For AlIn3P4 (P3m1) I wanted the thickness of a film with (11-20) faces at which the ionisation energy reaches 5.769 eV, within 0.020 eV. I searched for it with HSE06@PBE calculations in GPAW. All structures come from an earlier relaxation with PBEsol, and I used them as they were. Runs can be done at 4.1, 6.1, 8.1 and 10.2 Å and at no other setting.

The search began at 6.1 Å, with a result of 5.968 eV. The value is too high, and one run alone does not show the direction. A second run at 10.2 Å gave 5.777 eV. Since this lies within the tolerance, no further runs were needed. The search took two runs in total.